Let us ask at what biaxial strain in the (100) plane the in-plane stress of HfTiMo2Si8 (Pm) equals −2.406 GPa, allowing a tolerance of 0.200 GPa. The answer comes from calculations with SevenNet-l3i5, made in SevenNet. For this question the available settings are -1.6, -0.8, +0.8 and +1.6 %, and the answer must be drawn from among them.

We begin at +0.8 % and obtain 1.086 GPa.

It helps here to recall that more stretching needs more tensile stress. The value obtained so far is too high, so the next run uses −0.8 %, on the side this indicates, and yields −1.159 GPa.

The last two runs, joined by a straight line, point to roughly −1.69 %. At −1.6 %, the nearest available setting, the result is −2.284 GPa.

The result meets the target of −2.406 GPa within the tolerance, which ends the search after three runs.